The question here concerns WMoSe3S (P3m1): what biaxial strain in the (0001) plane brings its in-plane stress to -5.639 GPa, give or take 0.900 GPa? Calculations with PBE+D3(BJ), carried out in VASP, provide the answer. The settings available for the runs are limited to -3, -1.5, +1.5 and +3 %.

At +3 %, the initial run gives a value of 6.517 GPa. The result up to this point is too high. It is known that more stretching needs more tensile stress, so the setting has to be shifted accordingly, and with +1.5 % the calculation gives 3.447 GPa. A straight line through the last two runs reaches the target at about -2.9 %. The nearest available setting is -3 %, and there the result is -8.157 GPa. The linear estimate based on the two most recent runs is about -2.0 %. Since -1.5 % is the nearest setting available, we calculate there and find -3.835 GPa. Although the target of -5.639 GPa lies between the results for -3 % and -1.5 %, which are neighbours among the available settings, neither result is within the tolerance, so no setting meets the requirement. The nearest is -1.5 %, giving -3.835 GPa. Interpolating linearly between the two suggests that the target would be reached at roughly -2.1 %.